I want to find the biaxial strain in the (111) plane at which the mean nearest-neighbour distance of NbRh3 (Cu3Au type) reaches 2.662 Å, within 0.004 Å, using HSE06 calculations in the unnamed plane-wave code. The settings open to me are -3, -2, -1 and 0 %, and nothing else.

First setting tried: 0 %. Result: 2.719 Å.

Result is too high. From physics, stretching a crystal usually moves its atoms apart. Next I ran -2 %, and it gave 2.664 Å.

Close enough to 2.662 Å. Search done.